The minimum direct gap of NaGeNO (Pca2_1) is to reach 2.31 eV, within 0.01 eV, by choice of the thickness of a film with (100) faces. Runs use PBEsol in Quantum ESPRESSO 7.5. Runs are possible only at the following settings: 5.6, 8.4, 11.2 and 14 Å.

The first run, at 14 Å, gives 2.36 eV. Because the first run, at the end of the range, already came out too high, the search moves to the remaining side and continues with 11.2 Å: 2.31 eV. That is close enough to the target, so the search stops here.